The target is a minimum direct gap of 0.517 eV for GaSb (wurtzite), within 0.010 eV, and the variable to adjust is the biaxial strain in the (0001) plane. Each run was a calculation with r2SCAN in GPAW 26.7.0. For this part of the report, the only settings that could be modelled were -1, -0.5, 0, +0.5 and +1 %.

A first run was made at 0 %, and the result is 0.462 eV. The result is too low, and a second point is needed to know which way to go. At -1 % the value is 0.551 eV. The last two runs, joined by a straight line, point to about -0.62 %. At -0.5 %, the closest setting to that, the value is 0.523 eV. This is close enough to 0.517 eV to meet the tolerance, and so the search ended.